The task is to find the biaxial strain in the (111) plane at which the density of CsSnI3 (cubic perovskite) reaches 4.55 g/cm³, within 0.01 g/cm³. Calculations with PBEsol in GPAW 26.7.0 answer this. Calculations are available only at -2.4, -1.6, -0.8 and 0 %.

A first calculation at -2.4 % yields 4.58 g/cm³. A result that is too high calls for a change of setting. The change is chosen because stretching a crystal usually lowers its density. -0.8 % is taken next. It yields 4.52 g/cm³. A linear estimate from the last two runs puts the target near -1.60 %. The closest setting that can be used is -1.6 %. The run there gives 4.55 g/cm³. The tolerance is met. The search took three runs in total.